**Finding the thickness of a film with (10-10) faces that gives GaAs (wurtzite) a chosen band gap**

The band gap of GaAs (wurtzite) is to be brought to 0.70 eV, within 0.03 eV, by choosing the thickness of a film with (10-10) faces. PBE calculations in GPAW are used. Runs can be made at 7, 10.5, 14 and 17.5 Å only.

The first run, at 17.5 Å, gives 0.58 eV. A result that is too low at an extreme setting leaves settings on one side only. The search therefore continued with 10.5 Å. This run gave 0.87 eV. The results at 10.5 Å and 17.5 Å lie on either side of the target. So 14 Å is tried next. It gives 0.70 eV. The result lies within the tolerance. No further runs were needed.